Using PBE in Quantum ESPRESSO 7.5, we determine at which strain along [100] under uniaxial stress the mean nearest-neighbour distance of ScTaO4 (Cmc2_1) comes to 1.9753 Å, within 0.0005 Å. The data set covers the settings -1.2, 0, +1.2 and +2.4 % and no others.

A first calculation at 0 % yields 1.9693 Å. Because stretching a crystal usually moves its atoms apart, a result that is too low tells us which side to search on. The next run uses +2.4 % and gives 1.9750 Å. That result is close enough to the target of 1.9753 Å, and no further runs are needed.